Calculations with PBE in VASP are used to determine the biaxial strain in the (0001) plane at which Y3Sc2InN6 (P3m1) attains a volume per atom of 13.47 Å³, to within 0.02 Å³. Only the settings -1, -0.5, 0, +0.5 and +1 % are open to calculation, which means that the value in question has to be located within this fixed set.

The first run, at 0 %, gives 13.37 Å³. It is known that stretching a crystal usually gives it more volume. With the current value too low, this fixes the side on which the search must continue, and the run with +1 % returned 13.57 Å³. Taking the last two results as lying on a straight line gives an estimate of about +0.50 % for the target. The closest setting available is +0.5 %, where the calculation gives 13.47 Å³. That is close enough to 13.47 Å³, so no further run is needed.

A complete record of the runs, listed in the order of their execution, is given in the table below.

| strain (%) | volume per atom (Å³) |
|---|---|
| 0 | 13.37 |
| 1 | 13.57 |
| 0.5 | 13.47 |